### Finding the thickness of a film with (11-20) faces that gives AlBN2 (P3m1) a chosen mean nearest-neighbour distance

For AlBN2 (P3m1), the mean nearest-neighbour distance should reach 1.5928 Å, within 0.0003 Å. The thickness of a film with (11-20) faces needed is found with PBEsol in Quantum ESPRESSO. The choice is limited to 5.7, 7.1, 8.6 and 10 Å, since runs are possible only there.

At 5.7 Å, the first run gives 1.5467 Å. Too low at the end of the range: the first run leaves only one side to search. Running 7.1 Å next gives 1.5918 Å. The step was in the right direction but too short. Going on to 10 Å gives 1.5983 Å. Since the results at 7.1 Å and 10 Å bracket the target, 8.6 Å is tried next and gives 1.5926 Å. The search therefore ends, since the result is within the tolerance.